Which of 11 crystals that contain tin has a shear modulus of 44.7 GPa, within 2.0 GPa? Candidates are calculated one after another with PET-OMat-S in UPET. The table lists the formation energy for each candidate, known from earlier calculations.

```
candidate,structure,formation energy (eV/atom)
AuPdSn8,C222,-0.169
CaLaSn5Pb,Pmm2,-0.462
Si11Sn,Cm,0.049
LaCeAl2Sn2,P-6m2,-0.520
Zn2GeSnAs4,I-4,-0.165
Rb2CdSnI6,P4/m,-1.037
Sn2Bi2Se5,Cm,-0.376
Si2SnC5,Cm,0.620
FeCo2Sn,Heusler,-0.015
Ge4Sn3S7,C2/m,-0.289
Co3GeSnS2,R-3m,-0.318
```

Earlier results for crystals that contain tin show that those with a higher formation energy mostly have a higher shear modulus. This guides the choice among the candidates. The search opens with Zn2GeSnAs4, whose shear modulus comes out as 32.6 GPa. Since the result falls short of the target, Si11Sn follows, its formation energy being higher at 0.049 eV/atom. The result is 54.6 GPa. Joining the two latest results by a straight line points to a formation energy of roughly −0.047 eV/atom. FeCo2Sn, with −0.015 eV/atom, is nearest among those left and yields 45.5 GPa. This crystal matches the target of 44.7 GPa and is the one that was looked for. The search ends after three runs.